# Choice of biaxial strain in its plane to reach a specified maximum zone-centre phonon frequency without LO shift for GeSe (single layer)

The question addressed here is which biaxial strain in its plane gives GeSe (single layer) a maximum zone-centre phonon frequency without LO shift of 222.22 cm⁻¹, to within 0.80 cm⁻¹. Runs are carried out with PET-OMAD-S in UPET. The set of permitted settings is limited to -1.5, 0, +1.5 and +3 %, and any run must use one of these.

At 0 %, the starting point, the result is 229.11 cm⁻¹. Too high so far. A second run, needed to establish the direction, is made at -1.5 % and returns 222.36 cm⁻¹. The result is within tolerance, which concludes the search.